# Picking one of the crystals of space group P2_1/m that contain oxygen by its minimum direct gap

I was looking for one among 8 crystals of space group P2_1/m that contain oxygen with a minimum direct gap of 1.24 eV, to within 0.10 eV. Each candidate was calculated in turn in VASP 6.6.1 using r2SCAN. The table below gives the known mean atomic mass of each candidate.

```
candidate	mean atomic mass (u)
TaNbO5	50.55
CdSnO2	65.78
KClO3	24.51
KIO3	42.80
NaMoO3F	30.99
Ag2CO3	45.96
MgMnO2	27.81
KBrO3	33.40
```

In earlier results for crystals of space group P2_1/m that contain oxygen, the minimum direct gap was mostly smaller when the mean atomic mass was higher, which I used to pick the next candidate.

The first candidate was KIO3, and its minimum direct gap came out as 3.59 eV.

Too high, so I moved to a higher mean atomic mass and tried CdSnO2, whose mean atomic mass is 65.78 u. The result was 1.26 eV.

With this crystal inside the tolerance, the search was complete after two runs.